## Worked example: which of the films that contain vanadium has the wanted density of states near the Fermi level

Exercise: search 8 films that contain vanadium for a density of states near the Fermi level of 0.7 states/eV per atom. The tolerance is 0.1 states/eV per atom. We calculate one candidate at a time with PBE in GPAW. For each candidate, the mean nearest-neighbour distance is known from earlier work. We list them here.

| candidate | crystal structure | film | mean nearest-neighbour distance (Å) |
|---|---|---|---|
| TiVGe2(100) | Immm | 5.3 Å | 2.593 |
| VGeO4(010) | Cmmm | 12.9 Å | 1.871 |
| VB(001) | – | 9 Å, V at the surface | 1.977 |
| Ta2VC3(10-10) | P-3m1 | 8.1 Å | 2.040 |
| TaV4(110) | C2/m | 12.2 Å | 2.477 |
| Nb3V2W(010) | – | 14 Å, W at the surface | 2.672 |
| V3Mn2(110) | – | 11 Å, Mn at the surface | 2.382 |
| VPt2(100) | Immm | 9.6 Å | 2.573 |

For films that contain vanadium, earlier results link the mean nearest-neighbour distance to the density of states near the Fermi level. A larger mean nearest-neighbour distance mostly comes with a higher density of states near the Fermi level. The search follows this trend. First we take VGeO4(010). Its density of states near the Fermi level is 0.3 states/eV per atom. Too low. Next comes Ta2VC3(10-10), with a larger mean nearest-neighbour distance of 2.040 Å. It yields 0.4 states/eV per atom. We draw a straight line through the last two results. It reaches the target near a mean nearest-neighbour distance of 2.547 Å. The closest candidate left is VPt2(100) (2.573 Å), which gives 1.0 states/eV per atom. A linear estimate from the last two results suggests a mean nearest-neighbour distance of about 2.306 Å. Among those left, V3Mn2(110) is nearest, at 2.382 Å. Its result is 0.9 states/eV per atom. Step one is to fix the range. By the search rule and the results so far, the mean nearest-neighbour distance of the wanted crystal lies between 2.040 Å and 2.382 Å. Step two is to compare the untried candidates with this range. No candidate falls within it. The closest result stays with V3Mn2(110), at 0.9 states/eV per atom.